A minimum direct gap of 3.59 eV, within 0.20 eV, is sought among 12 crystals that contain silicon, calculating the candidates one by one with SCAN in VASP 6.6.1. The crystal structures had been relaxed beforehand with PBE.

The mean atomic mass of each candidate is already known and is listed below.

| candidate | mean atomic mass (u) |
|---|---|
| Si3N4 (Fd-3m) | 20.0 |
| HfSiGe2O8 (Pmmm) | 40.0 |
| SiGe (P3m1) | 50.4 |
| Si3Ge2C5 (P3m1) | 29.0 |
| SnSiO4 (I4_1md) | 35.1 |
| Si3N4 (I-43d) | 20.0 |
| Si2GeN4 (Cc) | 26.4 |
| HfSiC2 (R3m) | 57.6 |
| Si2Sn (Imm2) | 58.3 |
| ZrSiO4 (Pmc2_1) | 30.6 |
| CaSc2Si2O8 (P-3c1) | 24.2 |
| SiO2 (P4_32_12) | 20.0 |

For crystals that contain silicon, earlier results show that a higher mean atomic mass mostly goes with a smaller minimum direct gap, and this guides the choice.

1. The search starts with Si3N4 (I-43d), which gives 4.81 eV.
2. Since the result is too high, Si3Ge2C5 is taken next, with its higher mean atomic mass of 29.0 u. It gives 3.62 eV.

This crystal is therefore the one sought, found after two runs.